Calculations with PET-MAD-S 1.6 in UPET are used to find the pressure at which the density of Na3YBr6 (Fm-3m) equals 3.5 g/cm³ to within 0.1 g/cm³. No settings other than 0, 2, 4 and 6 GPa can be run.

The initial calculation is made at 0 GPa and returns 3.1 g/cm³. The result so far is too low, and pressure raises the density. On that basis the search continues with 2 GPa, which returns 3.3 g/cm³. A straight line through the last two runs reaches the target at about 4.0 GPa. The nearest available setting, 4 GPa, gives 3.5 g/cm³. That meets the target of 3.5 g/cm³ within the set tolerance, so no further runs are needed.